Finding the biaxial strain in the (001) plane that gives Ba2TiRuO6 (P4/mmm) a chosen density

We want to find the biaxial strain in the (001) plane at which Ba2TiRuO6 (P4/mmm) has a density of 6.72 g/cm³, give or take 0.01 g/cm³. To do so, we run calculations with PET-OMat-S in UPET 0.3.1. Only the following settings can be computed: -3, -2, -1 and 0 %.

Starting at −1 %, the calculation returns 6.64 g/cm³.

With the current result too low, physics offers a clear hint: stretching a crystal usually lowers its density. Following that hint, the search moves to −2 %, which gives 6.72 g/cm³. This is close enough to the target of 6.72 g/cm³, so the search stops after two runs.